The task: find the pressure that gives BaSrZr2O6 (P4/mmm) a change in volume per atom of -1.32 %, within 0.20 %. We calculate with PBE in VASP. We restrict the search to the settings we can compute, which are 2, 4, 6 and 8 GPa.

The search starts at 6 GPa, with a result of -3.60 %. This is below the target. We do not yet know the direction, so a second run at 2 GPa follows. It yields -1.28 %. This meets the target of -1.32 %. The search ends.